# Crystals of four elements screened for effective electron mass

Goal: find, among 10 crystals of four elements, a crystal whose effective electron mass is within 0.02 mₑ of 0.44 mₑ. The effective electron mass of each candidate is calculated separately with LDA in CP2K. Before the property calculations, each structure was relaxed with PBEsol. The table below lists the band gap of every candidate, taken from earlier calculations.

| candidate | structure | band gap (eV) |
|---|---|---|
| Al2GaB2P5 | R3m | 0.62 |
| AlGaCu2O4 | P-3m1 | 1.28 |
| CsHSO4 | P2_1/c | 5.38 |
| YAl2InN4 | Pmm2 | 1.01 |
| TiZnIn2N4 | P-6m2 | 0.34 |
| Sc2AlGaN4 | Cm | 0.89 |
| ScInB2O6 | R32 | 3.55 |
| KLaTi2O6 | I-42m | 1.85 |
| MgGe2PbN4 | Cm | 0.99 |
| Ga4InAs2P3 | Cm | 0.60 |

The search draws on a trend seen earlier for crystals of four elements: a larger band gap mostly comes with a larger effective electron mass.

First, KLaTi2O6 is calculated. Its effective electron mass is 0.94 mₑ. The result exceeds the target. Moving to a smaller band gap, we take TiZnIn2N4 (0.34 eV), which gives 0.09 mₑ. A straight line through the last two results puts the target at a band gap of about 0.96 eV. Of the remaining crystals, MgGe2PbN4 comes nearest (0.99 eV) and gives 0.55 mₑ. The last two results, on a straight line, place the target near a band gap of 0.83 eV. We take Sc2AlGaN4, the closest of the rest at 0.89 eV, and obtain 0.39 mₑ. After four runs, the search ends without a match. The results and the guiding rule place the required band gap between 0.89 eV and 0.99 eV, but no untried candidate falls in that interval. The nearest value came from Sc2AlGaN4, with 0.39 mₑ.